The question here is at which pressure the change in volume per atom of Ti4CN3 (Pmmm) reaches -2.119 %, within 0.100 %. I answered it with MACE-MPA-0 calculations in MACE. I could run the calculations only at the following settings: 3, 6, 9 and 12 GPa.

I began at 3 GPa, which gave -1.081 %.
Since the first result, taken at the outermost setting, was too high, only one direction was left to explore. The next run used 6 GPa and returned -2.100 %.
With this value inside the tolerance, I ended the search, having made two runs.